# Finding the biaxial strain in the (001) plane that gives BiVO4 (I4_1/amd) a desired strain normal to the plane

For BiVO4 (I4_1/amd), we searched for the biaxial strain in the (001) plane that brings the strain normal to the plane to 0.8 %, allowing a deviation of 0.2 %, using PET-OMat-S as implemented in UPET. Runs are available at -2.4, -1.2, +1.2 and +2.4 % and at no other settings.

A first run at +1.2 % returns −0.7 %. The value so far is too low. Since a crystal that is stretched in a plane usually gets thinner across it, the next run moved to −1.2 %, which gave 0.8 %. This meets the target of 0.8 % within the tolerance, which concludes the search.